This problem asks for the isotropic strain that brings the volume per atom of BP (P6_422) to 10.99 Å³, within 0.06 Å³. Each run is a PBE calculation in the unnamed plane-wave code. Calculations can be carried out only at the following settings: -1.32, -0.7, 0, +0.51 and +2.32 %.

A first run is made at 0 %. It gives 10.86 Å³. With the value too low, the choice of the next setting follows from physics: a stretched lattice has more volume per atom. The run at +0.51 % gives 11.02 Å³. With 11.02 Å³ at +0.51 %, the target of 10.99 Å³ is met. In total, two runs were needed. Interpolated between the runs, the value 10.99 Å³ itself lies at about +0.414 %.